The aim here is to find the thickness of a film with (11-20) faces that gives TaN (WC type) a density of states near the Fermi level of 1.004 states/eV per atom, within 0.020 states/eV per atom. All runs use PBEsol, in VASP. The available runs are limited to 4.4, 5.9, 7.3 and 8.8 Å.

The search starts at 7.3 Å. This gives 0.536 states/eV per atom. The value is too low. The direction is not yet known. A second run at 4.4 Å gives 1.001 states/eV per atom. This is within the tolerance. The search ends here.